The task is to find the biaxial strain in the (11-20) plane that brings the mean nearest-neighbour distance of MgAl2C2 (P-3m1) to 2.0832 Å, within 0.0020 Å, using PBE+D3(BJ) in GPAW 26.7.0. Before guessing, remember that the setting can only be -1.6, -0.8, 0, +0.8 and +1.6 %, because those are the runs we are able to do.

The first run, at 0 %, gives 2.0949 Å. With the value too high, and given that stretching a crystal usually moves its atoms apart, the next setting to try is -1.6 %. It gives 2.0724 Å. Drawing a straight line through these two points, the target falls at roughly -0.83 %. We go to -0.8 %, the closest setting we can use, and get 2.0835 Å. So we are within the tolerance of the target and can stop here.